The search covers 13 crystals of space group R-3m that contain tellurium. Target: a band gap of 1.4 eV, within 0.1 eV. Each run is one LDA calculation in GPAW for one candidate. Earlier calculations give the formation energy of each candidate:

| candidate | formation energy (eV/atom) |
|---|---|
| Cd2TeSe | -0.34 |
| KLaTe2 | -1.46 |
| KTlTeCl6 | -1.21 |
| SnPbTe2 | -0.31 |
| KScTe2 | -1.29 |
| NaBiTe2 | -0.52 |
| Bi2Te2Se | -0.28 |
| Sb2Te2Se | -0.18 |
| Pb2TeSe | -0.44 |
| TaTe2 | -0.34 |
| GaInTe2 | -0.26 |
| Zn2TeSe | -0.27 |
| Bi2TeSe2 | -0.28 |

Among crystals of space group R-3m that contain tellurium, earlier results link formation energy and band gap: those with a higher formation energy mostly have a smaller band gap. This helps us pick.

1. For KScTe2, the first candidate, the band gap is 0.5 eV.
2. The result is below the target. Next: a crystal with a lower formation energy, namely KLaTe2 (-1.46 eV/atom). Result: 1.4 eV.

That matches the target. The search stops here.